Runs with r2SCAN+rVV10 in the unnamed code are used to find the biaxial strain in the (0001) plane at which HgGeS (P3m1) reaches a density of 6.640 g/cm³. A deviation of up to 0.020 g/cm³ is accepted. Calculations are available only at -2.4, -1.2, 0, +1.2 and +2.4 %.

A first calculation at 0 % yields 6.758 g/cm³. A result that is too high calls for a change of setting. The change is chosen because stretching a crystal usually lowers its density. +2.4 % is taken next. It yields 6.629 g/cm³. The result matches the target of 6.640 g/cm³ within the tolerance. No further run is needed.